### Screening films with (100) faces that contain nitrogen for a prescribed minimum direct gap

To identify which of 14 films with (100) faces that contain nitrogen has a minimum direct gap of 2.72 eV within 0.10 eV, we compute the minimum direct gap of individual candidates sequentially with PBEsol in Quantum ESPRESSO 7.5. The following table gives the mean nearest-neighbour distance of the candidates, taken from previous calculations.

```
candidate,crystal structure,film,mean nearest-neighbour distance (Å)
Li2CN2(100),I4/mmm,7.3 Å,1.5394
Sc3In2N5(100),C2/m,14.0 Å,2.1356
Al2GaN3(100),Cmc2_1,14.1 Å,1.8688
Ga2InN3(100),Cmc2_1,14.9 Å,1.9507
Sc5InN6(100),C2/m,14.3 Å,2.1588
MgGeN2(100),Pna2_1,11.0 Å,1.8668
ZnGeN2(100),Pna2_1,8.2 Å,1.8341
Y2Sc3N5(100),C2/m,19.0 Å,2.2004
HfNbNO3(100),P2_1,14.9 Å,1.9918
AlB2N3(100),I-4m2,5.4 Å,1.5023
AlBN2(100),Pmn2_1,12.7 Å,1.6197
ScGaN2(100),Pmn2_1,10.0 Å,1.9415
InAlN2(100),Pna2_1,8.6 Å,1.8937
TaNO(100),C2/m,6.2 Å,1.9536
```

For films with (100) faces that contain nitrogen, prior data suggest that the mean nearest-neighbour distance and the minimum direct gap move in opposite directions: a larger mean nearest-neighbour distance mostly coincides with a smaller minimum direct gap. This relation is used to guide the search.

We begin with TaNO(100), for which the minimum direct gap comes out as 2.44 eV. With the result too low, InAlN2(100) is selected for its smaller mean nearest-neighbour distance (1.8937 Å). Its calculated value is 1.20 eV. For InAlN2(100), the value departed from the target against expectation, so the mean nearest-neighbour distance alone does not determine the outcome. The search proceeds nonetheless. With the result too low, AlBN2(100) is selected for its smaller mean nearest-neighbour distance (1.6197 Å). Its calculated value is 2.81 eV. Accordingly, this is the crystal in question, and the search ends here.